For NbN (NiAs type), the biaxial strain in the (0001) plane yielding an in-plane stress of 6.726 GPa to within 0.700 GPa is sought. PET-OMat-S calculations with UPET are used for this purpose. Runs could be performed at -1, -0.5, +0.5 and +1 % only.

A value of −6.892 GPa results from the initial calculation at −1 %. Because more stretching needs more tensile stress and the current value was too low, −0.5 % was chosen for the next run, giving −3.369 GPa.

Linear estimation based on the last two runs gives a setting of about +0.93 %. The run at +1 %, the closest available, results in 6.320 GPa. The tolerance is therefore satisfied, and the search was completed after three runs.

A complete list of the runs, in order of execution, is provided in the following table.

```
strain (%)  in-plane stress (GPa)
−1                         −6.892
−0.5                       −3.369
1                           6.320
```